The aim is a lattice parameter a of 5.81 Å for Al4CO4 (Cmc2_1), within 0.01 Å. The share of O replaced by S required is searched for with HSE06 in the unnamed plane-wave code. Calculations are available for 0, 3.12, 6.25 and 12.5 % only.

A first run at 3.12 % gives 5.77 Å. As the result is too low and its dependence on the setting is not yet known, 12.5 % is tried as a second point. It yields 5.88 Å. The target is estimated at about 6.5 % by a straight line through the last two points. A run at 6.25 %, the nearest available setting, gives 5.81 Å. At 6.25 %, a value of 5.81 Å is found, which meets the target. The search required three runs.